This search concerned the strain along [010] under uniaxial stress needed for AlGa3As2P2 (Amm2) to reach a transverse strain of −0.667 %, within 0.060 %. The transverse strain was calculated with PET-OMat-S+D3(BJ), using UPET 0.3.1. Runs were possible at -2.4, -1.2, +1.2 and +2.4 % and at no intermediate or further settings.

The first value obtained, at −1.2 %, was 0.282 %.

The result up to this point had been too high. As a crystal that is stretched in one direction usually shrinks across it, +2.4 % lay on the side that should correct this, and it gave −0.626 %.

Since this fell within the tolerance, the search stopped after two runs.